## Screening crystals of space group P3m1 by Young's modulus

Here we search 14 crystals of space group P3m1 for a Young's modulus of 201.77 GPa, to within 6.00 GPa. Each candidate is calculated in turn with PET-OMat-S+D3(BJ), using UPET. Earlier calculations already give the mean nearest-neighbour distance of each candidate:

```
candidate,mean nearest-neighbour distance (Å)
Ga2InSb3,2.683
HfTiS4,2.478
Al2InP3,2.382
ZrTiSe2S2,2.531
In2SbAs,2.706
HfPtS4,2.462
GaInP2,2.410
Al2GaIn3P6,2.424
TiSn2Se5S,2.640
GaAlN2,1.910
Ga2InP3,2.384
Ga2InAs3,2.488
Ga5InAs6,2.479
InAlN2,1.954
```

Previous results for crystals of space group P3m1 point to a simple pattern. Where the mean nearest-neighbour distance is larger, the Young's modulus is mostly lower, and the search follows that.

Candidate one is TiSn2Se5S, and it gives 49.89 GPa.

That is too low, so a crystal with a smaller mean nearest-neighbour distance is next: GaAlN2, whose mean nearest-neighbour distance is 1.910 Å. It gives 292.32 GPa.

The result is above the target. Moving to a larger mean nearest-neighbour distance, we try Al2InP3 (2.382 Å), which gives 102.24 GPa.

The result is below the target. Moving to a smaller mean nearest-neighbour distance, we try InAlN2 (1.954 Å), which gives 205.44 GPa.

That matches 201.77 GPa closely enough, so this crystal is the one.